# On the share of Hf replaced by Zr required for a chosen lattice parameter b in HfO2 (Pca2_1)

This study identifies, by calculation, the share of Hf replaced by Zr required for the lattice parameter b of HfO2 (Pca2_1) to equal 5.102 Å within 0.003 Å. All runs use PBE as implemented in VASP 6.6.1. The search is restricted to the discrete settings 0, 25, 50, 75 and 100 %.

An initial run at 75 % yields 5.088 Å. With the result too low and only one point available, the trend cannot be inferred, so we also calculate at 50 %, obtaining 5.075 Å. The last step went the wrong way, so 100 %, on the other side, is tried next, returning 5.101 Å. The result agrees with 5.102 Å to within the tolerance, so the search ends here, after three runs in total.